### Finding the strain along [100] under uniaxial stress that gives Ti5Nb5Ge6 (Amm2) its desired density

The aim here is to find the strain along [100] under uniaxial stress at which Ti5Nb5Ge6 (Amm2) attains a density of 6.884 g/cm³, to within 0.005 g/cm³. The answer comes from calculations with CHGNet 0.3.0, run in the chgnet package. Within this study, a crystal can be computed at 0, +1.2, +2.4 and +3.6 % only.

Starting at 0 % gives a value of 6.954 g/cm³. It is well established that stretching a crystal usually lowers its density. As the current result was too high, the setting +2.4 % was the sensible next choice, and it returned 6.886 g/cm³. With this result inside the tolerance, the search is complete after two runs.